### TiRu (CsCl type): determination of the biaxial strain in the (001) plane required for a specified density

The task is to find the biaxial strain in the (001) plane at which the density of TiRu (CsCl type) reaches 8.87 g/cm³, to within 0.01 g/cm³. Calculations with PET-OMAD-S in UPET are used to answer it. Only the settings -2.4, -1.6, -0.8 and 0 % are available for calculation.

Starting at −2.4 %, the value obtained is 9.06 g/cm³. With the current result too high, the search moves to −0.8 %, because stretching a crystal usually lowers its density. The new value is 8.87 g/cm³. This is within tolerance of the target, so the search ends after two runs.